## Log: mean nearest-neighbour distance of BaSrHfTiO6 (Pmmm) as a function of strain along [001] under uniaxial stress

Using PBE in GPAW 26.7.0, I vary the strain along [001] under uniaxial stress until the mean nearest-neighbour distance of BaSrHfTiO6 (Pmmm) is 2.1719 Å to within 0.0007 Å. My runs have to be done at one of -1.5, -0.75, 0, +0.75 and +1.5 %.

Starting at −0.75 %, I get 2.1777 Å. So far the result is too high. I know that stretching a crystal usually moves its atoms apart, so the next setting to try was −1.5 %. It gave 2.1716 Å.

That matches 2.1719 Å within tolerance. Done. Between the runs, an interpolation puts exactly 2.1719 Å at about −1.463 %.